### MgCl2 (R-3m): search over biaxial strain in the (0001) plane for a target mean nearest-neighbour distance

Goal: a mean nearest-neighbour distance of 2.512 Å (within 0.002 Å) for MgCl2 (R-3m), to be reached by adjusting the biaxial strain in the (0001) plane. All runs used PBE+D3(BJ) in VASP. We could run the calculations at 0, +1, +2 and +3 %, and at no other settings.

The series began at 0 %, with a result of 2.501 Å.
The value so far was too low. Since stretching a crystal usually moves its atoms apart, the next run used +2 %, on the side this pointed to, and gave 2.521 Å.
Fitting a straight line to the last two runs gave about +1.1 %. The closest setting on hand, +1 %, was run next and gave 2.511 Å.
The result lay within the tolerance, so the search stopped there.